Finding a crystal with a given bulk modulus among crystals of four elements

The task is to find, among 13 crystals of four elements, a crystal with a bulk modulus of 165.37 GPa. The tolerance is 6.00 GPa. The calculations use r2SCAN in VASP, one candidate at a time.

The table below gives the formation energy for each candidate. These values come from earlier calculations.

| candidate | structure | formation energy (eV/atom) |
|---|---|---|
| Al3GaBiAs3 | R3m | -0.3721 |
| Ba2HfTiO6 | Fm-3m | -3.6015 |
| AlCd2AgS4 | I-42m | -0.8604 |
| MgBiSbO6 | P4_2nm | -1.7233 |
| Be2SiGeP4 | I-4 | -0.3959 |
| YScAlN3 | P3m1 | -1.7302 |
| Ba2NiWO6 | Fm-3m | -2.6506 |
| Mg2AlCuSe4 | I-42m | -1.1006 |
| BaCaHf2O6 | Pmm2 | -3.6844 |
| AlGaInSb3 | P6_3mc | -0.2084 |
| Ga4Te2SeS3 | Cm | -0.6808 |
| BaCaZr2O6 | P4/mmm | -3.5540 |
| TiMnIrGe | F-43m | -0.5223 |

Earlier results for crystals of four elements help here. In them, formation energy and bulk modulus mostly move in opposite directions. The choice of candidate follows from this. Al3GaBiAs3 is the first candidate. It gives a bulk modulus of 64.07 GPa. The value lies below the target. So the next candidate should have a lower formation energy. We take YScAlN3, whose formation energy is -1.7302 eV/atom. The result is 205.33 GPa. A linear estimate from the last two results points to a formation energy of about -1.3460 eV/atom. The closest remaining candidate is Mg2AlCuSe4, with -1.1006 eV/atom. Its result is 59.11 GPa. By a straight line through the last two results, the target lies near a formation energy of -1.5581 eV/atom. We take MgBiSbO6, whose formation energy of -1.7233 eV/atom is closest among those left. It gives 163.44 GPa. The result lies within the tolerance. So this is the crystal sought.